The task was to find which of 10 crystals of space group P-4m2 that contain antimony had a density of states near the Fermi level of 0.51 states/eV per atom, within 0.02 states/eV per atom. The density of states near the Fermi level was calculated with PBE in FLEUR for one candidate at a time. All crystals had first been relaxed with PBEsol, and these structures were then used for the calculations.

Before the search began, the mean atomic mass of each candidate was known. It is given below.

| candidate | mean atomic mass (u) |
|---|---|
| In2Ag2SnSb | 114.3 |
| Cs2AgBiSb2 | 137.7 |
| Mn2CuAgSb2 | 87.5 |
| TlNiSb2 | 126.6 |
| Co3Cu3Sb2 | 76.4 |
| Ni3Pt3Sb2 | 125.6 |
| In2Au2SnSb | 144.0 |
| Ni3Cu3Sb2 | 76.3 |
| In2Ni2SnSb | 97.9 |
| In2Cu2SnSb | 99.5 |

The choice was guided by earlier results for crystals of space group P-4m2 that contain antimony, in which a higher mean atomic mass was mostly found together with a lower density of states near the Fermi level. For the first candidate, Cs2AgBiSb2, the density of states near the Fermi level was 0.19 states/eV per atom. This was too low, so a crystal with a lower mean atomic mass was chosen next: In2Cu2SnSb, whose mean atomic mass was 99.5 u. It gave 0.33 states/eV per atom. Because the result was too low, the search turned to a lower mean atomic mass. Co3Cu3Sb2, with a mean atomic mass of 76.4 u, gave 0.92 states/eV per atom. The last two results, joined by a straight line, pointed to a mean atomic mass of about 92.5 u. The next candidate was therefore Mn2CuAgSb2, with 87.5 u, and it gave 0.53 states/eV per atom. The result was within the tolerance, so this crystal was the one looked for.